For CaCu2S2 (P-3m1), the thickness of a film with (11-20) faces is sought at which the mean nearest-neighbour distance equals 2.423 Å to within 0.003 Å. The mean nearest-neighbour distance is calculated with MACE-MPA-0 using MACE. Calculations could be carried out only at the following settings: 3.8, 7.7, 11.5 and 15.4 Å.

Starting at 7.7 Å, the calculation yielded 2.409 Å.

As the value is too low and the direction is not yet known, a second point was calculated at 3.8 Å. The result was 2.369 Å.

The result moved away from the target, so the setting was changed in the opposite direction, to 15.4 Å. It gave 2.436 Å.

With the target between the values at 7.7 Å and 15.4 Å, the intermediate setting 11.5 Å was tried. It gave 2.424 Å.

The target is thus met within the tolerance, and the search concludes.